### Matching a target volume per atom within crystals that contain gallium

A crystal is sought among 12 crystals that contain gallium whose volume per atom lies within 0.6 Å³ of 31.5 Å³. The candidates are calculated in turn with PET-OMat-S, run in UPET 0.3.1.

The following table gives the known mean atomic mass of every candidate.

```
candidate	structure	mean atomic mass (u)
AlGa2InSb4	Pm	96.0
AlGaCo2	Heusler	53.6
Sc6GaInN8	Immm	35.4
Ga4W	Immm	92.5
GaBiO3	C2/m	65.3
Al4Ga4As3P5	Cm	47.9
Ga4As3P	P-43m	66.8
AlGaSe3	C2/m	66.7
AlGa7As8	P-4m2	69.7
Al3Ga3Sb3As2P	P31m	69.7
Al5GaP5N	Cm	31.1
ZnGa2In2CuO8	Pm	44.7
```

Earlier results for crystals that contain gallium show that those with a higher mean atomic mass mostly have a larger volume per atom. This guides the choice of candidates. For AlGaSe3, chosen first, the result is 23.1 Å³. The value is too low. Moving to a higher mean atomic mass, we calculate Ga4W, whose mean atomic mass is 92.5 u, and obtain 17.5 Å³. The result for Ga4W departs from the expected trend and takes the value away from the target, so the mean atomic mass cannot be all that matters. The search continues. A candidate with a higher mean atomic mass should bring the value up. The next one is AlGa2InSb4, whose mean atomic mass is 96.0 u, and it gives 31.7 Å³. After three runs, AlGa2InSb4 is found to meet the target with 31.7 Å³.